Our goal is an ionisation energy of 5.342 eV, within 0.100 eV, among 12 films that contain magnesium. We compute the ionisation energy of one candidate after another with PBE in GPAW. The calculations start from crystal structures that r2SCAN has already relaxed.

The table lists the band gap of every candidate, taken from earlier calculations.

| candidate | crystal structure | film | band gap (eV) |
|---|---|---|---|
| MgHgTeSe(11-20) | R3m | 6.7 Å | 1.464 |
| MgPbS2(010) | Pmmn | 14.2 Å | 1.392 |
| KMgBi(100) | P4/nmm | 12.2 Å | 0.438 |
| MgS(001) | rock salt | 10.4 Å | 2.962 |
| MgTe(11-20) | wurtzite | 13.8 Å | 2.578 |
| MgCdSeS(11-20) | P3m1 | 6.3 Å | 2.433 |
| MgGeN2(11-20) | R3m | 9.6 Å | 0.773 |
| MgSb2O6(100) | P4_2/mnm | 9.4 Å | 1.770 |
| MgSe(001) | rock salt | 16.3 Å | 1.908 |
| MgF2(001) | Pa-3 | 4.9 Å | 5.883 |
| MgCd2Te2Se(010) | Cm | 11.2 Å | 1.678 |
| MgZn2Se3(010) | Imm2 | 18.3 Å | 1.934 |

For films that contain magnesium, earlier results link a larger band gap to a higher ionisation energy in most cases. We let this steer the search.

The first candidate is MgF2(001). It gives 8.251 eV.

The value is too high. Next comes MgS(001), whose band gap of 2.962 eV is smaller, and it gives 5.564 eV.

The last two results, on a straight line, place the target at a band gap near 2.721 eV. MgTe(11-20) lies closest with 2.578 eV and gives 5.890 eV.

Contrary to the rule of thumb, MgTe(11-20) takes us further from the target. Clearly, the band gap is not all that counts. Since the value lies above the target, we move to a smaller band gap and take MgZn2Se3(010), at 1.934 eV. It yields 6.008 eV.

MgZn2Se3(010) goes the wrong way. The rule of thumb fails here, and other factors besides the band gap matter. We need a lower value, so we choose MgHgTeSe(11-20), with a smaller band gap of 1.464 eV. Its result is 5.290 eV.

So this is the crystal we want. The search takes five runs in total.